Search among crystals of space group Cm that contain phosphorus for a given volume per atom

Of 11 crystals of space group Cm that contain phosphorus, one is sought whose volume per atom comes to 28.5 Å³, within 0.5 Å³. Each candidate is calculated in turn with PBE in VASP 6.6.1. For each candidate, the mean atomic mass is already available:

| candidate | mean atomic mass (u) |
|---|---|
| TaNbAsP | 94.94 |
| AlGa3Sb3P | 79.05 |
| GaIn5Sb4AsP | 103.06 |
| Al4Ga4P7N | 38.60 |
| Al2Ga3As4P | 59.38 |
| Al2GaBP4 | 32.30 |
| Nb2AsP3 | 58.94 |
| Al2Ga2InAs4P | 63.89 |
| In6SbAsP4 | 84.12 |
| AlGa4Sb4P | 82.39 |
| Ga4Sb4As3P5 | 71.60 |

The search is guided by a trend seen in earlier results for crystals of space group Cm that contain phosphorus: where the mean atomic mass is higher, the volume per atom is mostly larger as well.

1. Starting with AlGa3Sb3P, the result is 27.5 Å³.
2. This is too low, so the next candidate has a higher mean atomic mass: AlGa4Sb4P, at 82.39 u. It gives 28.0 Å³.

This crystal meets the target of 28.5 Å³ within the tolerance and is the one that was looked for.